**Finding the pressure that gives Ge3C2 (Imm2) a desired density**

This section seeks the pressure at which Ge3C2 (Imm2) attains a density of 6.23 g/cm³, to within 0.03 g/cm³, using LDA as implemented in SIESTA. Calculations are available only at 0, 4, 8 and 16 GPa, so the answer can be given only in terms of these settings.

The first run, at 0 GPa, gives 5.84 g/cm³. The value obtained so far is too low, and since pressure raises the density, the next run was placed at 4 GPa, which gave 6.03 g/cm³. A linear estimate based on the last two runs puts the target near 8.2 GPa. Since the closest setting available is 8 GPa, the run is made there, with a result of 6.21 g/cm³. With this value inside the tolerance, the search is complete, having taken three runs in total.